We want the biaxial strain in the (001) plane at which LiPd (CsCl type) has a mean nearest-neighbour distance of 2.560 Å, give or take 0.001 Å. To find it we run PBEsol calculations with VASP 6.6.1. Keep in mind, though, that runs are possible at -1, 0, +1 and +2 % and nowhere in between.

First we try 0 %. That gives 2.545 Å.

What we have so far is too low. Physics helps here: stretching a crystal usually moves its atoms apart. Following that, the next setting is +1 %, and it gives 2.552 Å.

Following a straight line through the last two results lands us near +2.1 %. Running at the closest setting, +2 %, we get 2.560 Å.

That is within the tolerance of the target, so the search stops here.